The band gap as a criterion for choosing among crystals of two elements

There are 9 crystals of two elements to choose from. We look for one with a band gap of 1.9 eV, within 0.1 eV, calculating one candidate at a time with MS1 in VASP 6.6.1. A separate relaxation with r2SCAN+D3(BJ) supplied the crystal structures. The mean atomic mass of every candidate is already known. The table lists it.

| candidate | structure | mean atomic mass (u) |
|---|---|---|
| HfTe2 | CdI2 type | 144.56 |
| HfSe2 | CdI2 type | 112.14 |
| V2O5 | P2_1/m | 25.98 |
| TaSe2 | R-3m | 112.96 |
| Te2C | Pbcn | 89.07 |
| MoSe2 | P6_3/mmc | 84.63 |
| TiSe2 | P6_3mc | 68.60 |
| HfS2 | CdI2 type | 80.87 |
| PtSe2 | CdI2 type | 117.67 |

Among crystals of two elements, a higher mean atomic mass has in earlier results mostly gone together with a smaller band gap. The search draws on this tendency.

Starting with Te2C, we obtain 0.9 eV. The next candidate, V2O5, has a lower mean atomic mass of 25.98 u, since the last result was too low. It gives 1.9 eV. This lies within the tolerance. This crystal is the one that was sought.